To find the share of Ca replaced by Mg that gives CaF2 (fluorite) a volume per atom of 12.134 Å³ within 0.200 Å³, I ran PET-MAD-S 1.6 calculations in UPET 0.3.1. Settings other than 0, 25, 50, 75 and 100 % cannot be run.

The first run, at 75 %, gives 10.810 Å³. The value is too low. With only one run the direction is unknown, so I tried 50 %, which gives 11.690 Å³.

The last step went the right way but not far enough, so the next run is at 25 %, further on. It gives 12.577 Å³. There is no setting that meets 12.134 Å³ within the tolerance. The results for the neighbouring settings 25 % and 50 % lie on either side of it, and neither is close enough. 25 % is the closer one, at 12.577 Å³. Joining the two results with a straight line gives about 37 % for the target.